Screening crystals that contain oxygen for a target mean nearest-neighbour distance

This memo covers a search through 13 crystals that contain oxygen for a mean nearest-neighbour distance of 1.966 Å, with a tolerance of 0.010 Å. I run PBE calculations in Quantum ESPRESSO 7.5 on one candidate at a time.

For each candidate I already have the mean atomic mass:

```
candidate               mean atomic mass (u)
Ba2TiTaO6 (P4/mmm)                        60
Sr2SeO (P4/mmm)                           68
ZrHfTi2O8 (P2)                            41
Ca2LaFeO6 (R-3)                           37
Ge3SnO8 (Immm)                            39
NaTaO3 (Pnma)                             50
TaAlO4 (Pbcn)                             45
Ti2MnCdO6 (R3)                            36
LuTaO4 (Cmmm)                             70
Sr4NbBiO8 (C2/m)                          56
Li2NbAsO6 (R3)                            28
MgAl2SiO6 (P-6m2)                         20
Sr4ZrHf2NbO12 (I4/mmm)                    54
```

Among crystals that contain oxygen, a higher mean atomic mass has mostly gone with a larger mean nearest-neighbour distance in earlier results, so I chose the next candidate on that basis.

1. First run: Sr4ZrHf2NbO12, giving 2.222 Å.
2. Since the result is above the target, I picked a crystal with a lower mean atomic mass: ZrHfTi2O8, at 41 u. It gives 1.962 Å.

The result meets the target value 1.966 Å, so this is the crystal I was looking for.